The task was to find a crystal with a band gap of 2.868 eV, within 0.090 eV, among 11 crystals of space group P1. Calculations used r2SCAN in VASP, one crystal after another. Earlier work had computed the mean nearest-neighbour distance for all candidates. The values follow.

```
candidate     mean nearest-neighbour distance (Å)
Ga5InAs5P                                   2.437
Rb4B4Se9S3                                  2.298
Ga2TeSe2                                    2.433
La9Pd4Pt2                                   3.000
Li4AlGa3O8                                  1.853
Be2SiGeAs2P2                                2.224
Al3Ga2InN6                                  1.916
Zn2CdSe2S                                   2.421
Zn2Sn2SbAsP2                                2.460
Hf3TiSe8                                    2.604
CdAg2HgAs2S6                                2.349
```

For crystals of space group P1, earlier data linked mean nearest-neighbour distance and band gap. A larger mean nearest-neighbour distance mostly came with a smaller band gap. That guided which candidate we tried.

1. A first calculation on Zn2Sn2SbAsP2 gave a band gap of 0.500 eV.
2. That was too low. So a crystal with a smaller mean nearest-neighbour distance came next: Li4AlGa3O8, with 1.853 Å. It gave 4.360 eV.
3. A linear estimate placed the target at a mean nearest-neighbour distance of about 2.088 Å. Among the remaining crystals, Be2SiGeAs2P2 was closest at 2.224 Å. It came out at 0.940 eV.
4. A straight line through the last two results put the target at a mean nearest-neighbour distance of about 2.015 Å. Of the crystals left, Al3Ga2InN6 came nearest, with 1.916 Å. It gave 2.839 eV.

That was within the tolerance, so this crystal was the one sought. No more crystals were tried.